Looking for the right formation energy among crystals that contain phosphorus

We are looking for a crystal with a formation energy of -0.2369 eV/atom, within 0.0200 eV/atom, among 8 crystals that contain phosphorus. The formation energy of each candidate is calculated with TPSS in VASP, one by one. What we already know is the mean atomic mass of each crystal:

```
candidate   structure  mean atomic mass (u)
AlTlAsP          P3m1                 84.31
MgSnBiP    I2_12_12_1                 95.74
In3As2P          Imm2                 87.55
Al3Sb2P          P3m1                 59.24
MgSnAsP    I2_12_12_1                 62.23
MgSnSbP    I2_12_12_1                 73.94
SrZnPF         P4/nmm                 50.74
SrGaCuP2        I-4m2                 56.57
```

For crystals that contain phosphorus, earlier results show that mean atomic mass and formation energy tend to rise together: a higher mean atomic mass mostly means a higher formation energy. We use this to pick the next candidate.

1. We start with SrZnPF, which comes out at -1.9240 eV/atom.
2. The result is below the target, so we turn to a crystal with a higher mean atomic mass, namely MgSnBiP (95.74 u), which gives -0.1373 eV/atom.
3. The value lies above the target. A crystal with a lower mean atomic mass should help, so AlTlAsP (84.31 u) is next, giving -0.1034 eV/atom.
4. Contrary to the rule of thumb, AlTlAsP takes us further from the target. The mean atomic mass is clearly not the whole story, but the search continues. Since the value is too high, the next candidate should have a lower mean atomic mass. I take MgSnSbP (73.94 u), which yields -0.2240 eV/atom.

That matches the target of -0.2369 eV/atom, so this crystal is the one the search was after.